# Search for a target effective electron mass among crystals of space group I4/mmm

Among 11 crystals of space group I4/mmm, a crystal with an effective electron mass of 0.33 mₑ, within 0.03 mₑ, is sought. Candidates are calculated one after another with PBEsol, using VASP 6.6.1. The table below lists the band gap of each candidate, as obtained in earlier calculations.

| candidate | band gap (eV) |
|---|---|
| Rb4HCl3 | 3.3 |
| Li2La2Ti3O10 | 2.1 |
| MgZn2O3 | 1.5 |
| Cs2InAgCl4F2 | 1.1 |
| Al2Cl5F | 0.8 |
| Ba3Y2S6 | 1.5 |
| Sr2PbO4 | 1.4 |
| Ca4Bi2S | 0.6 |
| Ba8Sb4H2O | 0.5 |
| BaLi2Ta2O7 | 2.1 |
| K2ZnH4 | 1.2 |

Earlier results show a trend for crystals of space group I4/mmm: those with a larger band gap mostly have a larger effective electron mass. Candidates are chosen with this in mind.

1. The search starts with Li2La2Ti3O10, for which the calculation gives 0.58 mₑ.
2. As the value is too high, a candidate with a smaller band gap is selected, namely Sr2PbO4, with 1.4 eV. Its result is 0.39 mₑ.
3. Joining the last two results by a straight line places the target near a band gap of 1.2 eV. Among the candidates left, K2ZnH4 (1.2 eV) is the closest, and its calculation yields 0.36 mₑ.

This satisfies the tolerance, so the crystal is the one sought. The search required three runs in total.